Here the target is a band gap of 1.600 eV, within 0.070 eV. There are 8 crystals that contain indium to choose from. We work through them one at a time with PBE0 in PySCF 2.15.1. The calculations used structures already relaxed with a different method, PBEsol.

The mean atomic mass of each candidate is known in advance. Here it is.

```
candidate         mean atomic mass (u)
ScGaInN3 (P3m1)                  45.25
InSb (wurtzite)                 118.29
In4AsN3 (P3m1)                   72.03
InBN2 (P3m1)                     38.41
Al2InAs3 (Imm2)                  65.59
In2AsP (P3m1)                    83.88
GaInP2 (P3m1)                    61.62
Ga3InAs4 (P-43m)                 77.96
```

We use a rule from earlier results for crystals that contain indium. A higher mean atomic mass usually comes with a smaller band gap. This guides the choice. First up is Al2InAs3, with a result of 2.504 eV. A higher mean atomic mass should bring the value down. So we try In2AsP, at 83.88 u. The result is 1.421 eV. A straight line through the last two results puts the target at a mean atomic mass of about 80.86 u. Of the candidates left, Ga3InAs4 comes nearest, at 77.96 u, and it gave 1.581 eV. That is the crystal we wanted. It took three runs.